Goal for Al2CO (P-6m2): find the thickness of a film with (11-20) faces that gives an electron affinity of 2.922 eV, to within 0.020 eV. Runs are done in VASP at the PBEsol level. Runs can be done only at 3.5, 5.2, 6.9 and 8.6 Å.

Run 1, at 5.2 Å, yields 3.117 eV.

Since the value is too high and the trend is unknown, a test run follows at 8.6 Å: 2.918 eV.

This meets the target of 2.922 eV. Search ends.